### Tuning the strain normal to the plane of AuPt (R-3m) by biaxial strain in the (0001) plane

Calculations with PET-OMAD-S in UPET are used to find a suitable biaxial strain in the (0001) plane for AuPt (R-3m). The target is a strain normal to the plane of 2.014 %. The tolerance is 0.200 %. The available settings are limited to -1.6, -0.8, +0.8 and +1.6 %.

At -0.8 %, the first run gives 1.053 %.

The current value is too low. It is known that a crystal that is stretched in a plane usually gets thinner across it. The search therefore moves to -1.6 %, which gives 2.050 %.

This value lies within the tolerance. The search is complete after two runs.